### The effective electron mass of sheets that contain bismuth: looking for a target value

Out of 16 sheets that contain bismuth, I looked for one with an effective electron mass of 0.291 mₑ, within 0.020 mₑ. Each candidate was calculated in turn using rev-vdW-DF2 in VASP.

Values of the band gap from earlier calculations are available for all the candidates and are listed in the table.

```
candidate            form  band gap (eV)
BiSbS2I2         2 layers           1.51
BiIO             2 layers           1.49
BiTeCl       single layer           1.78
BiClO            2 layers           2.64
BiSb5Te7Se2  single layer           0.61
Bi2BrClO2    single layer           2.51
Bi2Te3           3 layers           0.45
BiSb3Te5Se   single layer           0.75
NbSn2BiO6    single layer           2.80
BiBr3        single layer           2.92
Bi3SbTe6         2 layers           0.48
ZnBi2Te4     single layer           0.55
Sn2BiSb3Te8  single layer           0.66
BiSbTeSe2    single layer           0.86
BiSb5Te9     single layer           0.72
PbBi2Se4         2 layers           0.47
```

Earlier results for sheets that contain bismuth show that those with a larger band gap mostly have a larger effective electron mass, and this was used to guide the choice of candidates.

For the first candidate, Bi2Te3, the effective electron mass is 0.078 mₑ. The result falls short of the target, so BiSb5Te7Se2 was chosen for its larger band gap (0.61 eV). It gives 0.110 mₑ. A linear estimate based on the last two results suggests a band gap of about 1.51 eV. Of the remaining crystals, BiSbS2I2 (1.51 eV) lies nearest to this, and its result is 0.304 mₑ. The result is within the tolerance of the target, which means this is the crystal being looked for. The search took three runs.